Which of 13 crystals that contain molybdenum has a formation energy of -2.3985 eV/atom, within 0.0200 eV/atom? The formation energy is calculated with PBE+D3(BJ) in VASP 6.6.1, one candidate at a time.

For each candidate, the volume per atom from earlier calculations is given in the table.

```
candidate	volume per atom (Å³)
Mo2SeS3 (P-3m1)	17.862
Mo4Te2SeS5 (Pm)	19.265
TaMo3Te3S5 (Pm)	20.026
Nb2ReMoS8 (Pmm2)	17.692
Ta2WMoSe8 (Pmm2)	20.505
Ta2Mo2O11 (R-3m)	15.680
Ti2ReMoS8 (P3m1)	17.717
TiPdMoSe6 (Cm)	20.112
ReW2MoS8 (Imm2)	17.280
NbVMo2S8 (P-6m2)	17.408
VMoS4 (Pmmn)	16.736
ZrW2MoSe8 (P-6m2)	20.827
NbW2MoSe8 (Imm2)	20.047
```

For crystals that contain molybdenum, earlier results indicate that the formation energy is mostly higher where the volume per atom is larger. The choice of candidates follows this. For the first candidate, TiPdMoSe6, the formation energy comes out as -0.5978 eV/atom. This is too high, so a crystal with a smaller volume per atom is next: Ta2Mo2O11, with a volume per atom of 15.680 Å³. It gives -2.4005 eV/atom. This crystal satisfies the tolerance and is the one looked for, and the search concludes after two runs.